Finding a crystal with the right band gap among crystals that contain sulfur

Let's find a crystal among 10 crystals that contain sulfur whose band gap is 1.35 eV, within 0.09 eV. We run VASP 6.6.1 with mBJ on one candidate at a time. These calculations use structures that were relaxed with a different method, PBEsol.

For every candidate we already know the mean atomic mass, listed below.

```
candidate  structure  mean atomic mass (u)
RbScS2          R-3m                    49
SnPb2S3        P-3m1                   105
Pb2P2S7           C2                    64
AlIn3S4        I-42m                    62
Mn2SeS          C2/m                    55
Zn4TeSe2S       Pmm2                    72
Cd4Te2SeS       Pmm2                   102
Pb4Te3S        Pm-3m                   155
SnPb2TeS2       Immm                   121
Pt4Se3S5          Cm                    98
```

We can use a trend from earlier results: among crystals that contain sulfur, when the mean atomic mass goes up, the band gap mostly goes down. So when the band gap should be smaller, we pick a candidate whose mean atomic mass is higher.

1. Our first choice is SnPb2S3, and we get 0.56 eV.
2. This is below the target. The next crystal is Zn4TeSe2S, whose mean atomic mass of 72 u is lower. It gives 2.41 eV.
3. The linear estimate from the last two results is a mean atomic mass of about 91 u. We take Pt4Se3S5 (98 u), the closest one left, and get 1.36 eV.

This is the crystal we were looking for, so the search ends here.